Aim: among 8 crystals that contain selenium, find one with a shear modulus of 20.99 GPa, within 0.50 GPa. Candidates are calculated one by one with Stillinger-Weber in LAMMPS.

Mean nearest-neighbour distance of each candidate, from earlier calculations:

\begin{tabular}{lrr}
\hline
candidate & structure & mean nearest-neighbour distance (Å) \\
\hline
Zn4TeSeS2 & I-42m & 2.425 \\
Cd4Hg4Te3Se4S & R3m & 2.633 \\
Zn4Cd8Te4Se5S3 & P1 & 2.531 \\
Zn2Hg2TeSe2S & R3m & 2.510 \\
ZnCd4Te2Se2S & Cm & 2.572 \\
Cd2HgTe2Se & I-4m2 & 2.720 \\
Zn10TeSe3S6 & P1 & 2.390 \\
Zn4CdSeS4 & Cm & 2.379 \\
\hline
\end{tabular}

For crystals that contain selenium, mean nearest-neighbour distance and shear modulus have mostly moved in opposite directions in earlier results: a larger mean nearest-neighbour distance, a lower shear modulus. Candidates are picked accordingly.

First candidate: ZnCd4Te2Se2S, with a shear modulus of 26.19 GPa. A larger mean nearest-neighbour distance should lower the result. Candidate Cd2HgTe2Se (2.720 Å) gives 20.48 GPa. Since the value is below the target, Cd4Hg4Te3Se4S follows, with its smaller mean nearest-neighbour distance of 2.633 Å. It gives 20.98 GPa. The target was 20.99 GPa, and this crystal meets it. Search stopped after three runs.